With PBEsol in VASP, the formation energy of 10 crystals that contain bismuth is calculated in turn to find one within 0.100 eV/atom of -2.181 eV/atom. Each candidate comes with a known mean atomic mass, listed below.

<table>
<tr><th>candidate</th><th>structure</th><th>mean atomic mass (u)</th></tr>
<tr><td>InCuPdBi</td><td>P3m1</td><td>123</td></tr>
<tr><td>RbBi2</td><td>cubic Laves</td><td>168</td></tr>
<tr><td>GaBiN2</td><td>P4/mmm</td><td>77</td></tr>
<tr><td>Ga5BiSb4</td><td>Cm</td><td>104</td></tr>
<tr><td>Na2LaBiSb</td><td>P4/nmm</td><td>103</td></tr>
<tr><td>SrAg2BiP</td><td>I4mm</td><td>109</td></tr>
<tr><td>ScBiO3</td><td>P4mm</td><td>60</td></tr>
<tr><td>NbBiO4</td><td>Pnna</td><td>61</td></tr>
<tr><td>Sr3Bi2O8</td><td>R-3m</td><td>62</td></tr>
<tr><td>Be2GeSnBi4</td><td>I-4</td><td>131</td></tr>
</table>

For crystals that contain bismuth, earlier results link a higher mean atomic mass to a higher formation energy in most cases, which guides the choice of candidate. For InCuPdBi, the first candidate, the formation energy is -0.167 eV/atom. The value is too high, so ScBiO3 is tried next for its lower mean atomic mass of 60 u. It gives -2.371 eV/atom. Through the last two results, a straight line meets the target near a mean atomic mass of 65 u. Sr3Bi2O8, with 62 u, is closest of those left and gives -1.797 eV/atom. This is more than the target, which points toward a lower mean atomic mass. NbBiO4, with 61 u, gives -2.222 eV/atom. That meets the target of -2.181 eV/atom, and the search stops after four runs.